## Identifying a candidate with the required ionisation energy among films with (001) faces

Which of 15 films with (001) faces has an ionisation energy of 7.7 eV, within 0.2 eV? To answer this, candidates are calculated one after another using LDA in CP2K 2026.2. Prior to these calculations, all structures had been relaxed using r2SCAN.

The candidates and their band gap, as obtained in earlier calculations, are tabulated below.

```
candidate        crystal structure             film  band gap (eV)
SiGe(001)                     C2/c  9.6 Å, H-capped          0.520
CaMoO4(001)                 I4_1/a            8.5 Å          3.299
CaTiO3(001)                   Pnma            8.0 Å          2.109
KNaTe(001)                    Pnma            9.2 Å          1.747
Al2Ga2GeO8(001)               C2/m           22.9 Å          1.442
GeO2(001)                   rutile            5.8 Å          2.283
Na3SbS4(001)                 I-43m           10.7 Å          1.876
MgInBr3(001)                  Pnma            7.6 Å          3.167
Cs2Se(001)                    Pnma           10.7 Å          1.375
AgBr(001)                rock salt           14.2 Å          0.498
CsAgCl2(001)                  Cmcm            5.5 Å          2.557
CaSe(001)                rock salt            5.9 Å          2.352
ScGaO3(001)                   Pnma            7.5 Å          2.769
TiO2(001)                     C2/m            6.3 Å          2.406
NaIO4(001)                  I4_1/a            8.5 Å          2.519
```

Previous results show a tendency, within films with (001) faces, for a larger band gap to go with a higher ionisation energy. This informs the order in which candidates are examined. A first calculation, for TiO2(001), returns 7.2 eV. With the value below the target, a candidate with a larger band gap is needed, and CsAgCl2(001) (2.557 eV) gives 5.6 eV. The rule of thumb fails for CsAgCl2(001), whose result lies further from the target, so the band gap cannot be all that matters. The search continues from here. With the value below the target, a candidate with a larger band gap is needed, and CaMoO4(001) (3.299 eV) gives 7.7 eV. The result is within tolerance of the target, which identifies this as the crystal sought.